Which of 14 crystals that contain scandium has a minimum direct gap of 2.6 eV, within 0.1 eV, is examined here with AM05 in VASP, the minimum direct gap being calculated for one candidate at a time. The calculations were carried out on structures that had already been relaxed with PBEsol.

Known values of the mean atomic mass for the candidates are collected in the following table.

| candidate | structure | mean atomic mass (u) |
|---|---|---|
| ScZnGaO4 | R3m | 35 |
| K3ScF6 | Fm-3m | 28 |
| Sc3InN4 | I4/mmm | 38 |
| SrSc2TiO6 | R32 | 32 |
| ScZnInO4 | R3m | 41 |
| YSc2InN4 | P2/m | 44 |
| ScInN2 | R-3m | 47 |
| ScAl2GaN4 | P3m1 | 28 |
| ScZnAlO4 | R3m | 29 |
| Sc3Al2InN6 | C2/m | 32 |
| Sc4InN5 | I4/m | 36 |
| ScAl3Ga2N6 | Cm | 29 |
| ScGaN2 | R-3m | 36 |
| NaLi2Sc3N3Cl3 | Cm | 27 |

For crystals that contain scandium, it is known from earlier results that the minimum direct gap is mostly smaller where the mean atomic mass is higher. This relation served as a guide in the search.

A value of 0.7 eV is found for the first candidate, YSc2InN4.

This result is too low, so a crystal with a lower mean atomic mass is taken next: Sc4InN5, with a mean atomic mass of 36 u. It gives 1.4 eV.

To raise the result, a crystal with a lower mean atomic mass is selected: SrSc2TiO6 (32 u). Its calculation yields 2.4 eV.

The value is too low, and ScZnAlO4, having a lower mean atomic mass of 29 u, is therefore examined. It gives 2.6 eV.

The target of 2.6 eV is reached within the tolerance, and the search was completed after four runs with this crystal.